Calculations with PBE in SIESTA were performed for one candidate at a time, to identify which of 11 crystals that contain oxygen has a maximum zone-centre phonon frequency without LO shift of 772 cm⁻¹ within 20 cm⁻¹. The mean nearest-neighbour distance of each candidate, taken from earlier calculations, is listed below.

```
candidate           mean nearest-neighbour distance (Å)
SrLaInO4 (I4mm)                                  2.1996
WO3 (P4/nmm)                                     1.8369
CuScO2 (P6_3/mmc)                                1.9218
WO3 (P4/ncc)                                     1.8379
CsAu3O2 (P-3m1)                                  2.3606
TaNbAg2O6 (R-3)                                  2.1022
WMoO6 (P4/nmm)                                   1.8239
SrTi2PbO6 (Fm-3m)                                2.1434
ZrTiSn2O6 (P4mm)                                 2.0450
ZrTiO4 (I-4m2)                                   1.9994
Sr2HfPbO6 (P4/mmm)                               2.2621
```

Among crystals that contain oxygen, a larger mean nearest-neighbour distance has mostly gone with a lower maximum zone-centre phonon frequency without LO shift in earlier results, and the selection was made accordingly.

Starting with WO3 (P4/ncc), the maximum zone-centre phonon frequency without LO shift comes out as 1041 cm⁻¹.

Since the value exceeds the target, TaNbAg2O6 was taken next because of its larger mean nearest-neighbour distance of 2.1022 Å. The result is 874 cm⁻¹.

The linear estimate from the last two results is a mean nearest-neighbour distance of about 2.2636 Å. The closest remaining candidate is Sr2HfPbO6, with 2.2621 Å, and it yields 734 cm⁻¹.

A straight line through the last two points reaches the target at a mean nearest-neighbour distance of about 2.2187 Å. Among the candidates not yet calculated, SrLaInO4 (2.1996 Å) is closest and yields 687 cm⁻¹.

Against the rule of thumb, SrLaInO4 lies further from the target. Other factors than the mean nearest-neighbour distance evidently matter. The search continues. Since the value falls short of the target, SrTi2PbO6 was taken next because of its smaller mean nearest-neighbour distance of 2.1434 Å. The result is 784 cm⁻¹.

This crystal meets the criterion, and the search stops here.